## Data for Ge3SnO8 (Pmmm): effective electron mass against biaxial strain in the (001) plane

The biaxial strain in the (001) plane at which the effective electron mass of Ge3SnO8 (Pmmm) comes to 0.204 mₑ, within 0.004 mₑ, is sought. Calculations were performed with PBE in GPAW 26.7.0. No settings other than -3, -1.5, 0 and +1.5 % were considered in the calculations.

First, a run at 0 % is performed, giving 0.176 mₑ. This is too low, and the direction cannot be told from one run, so a second run is made at −3 %, giving 0.228 mₑ. A linear estimate through the last two results gives about −1.6 %. The closest available setting, −1.5 %, is used next and yields 0.203 mₑ. The target 0.204 mₑ is thereby reached within the tolerance, and no further runs were made.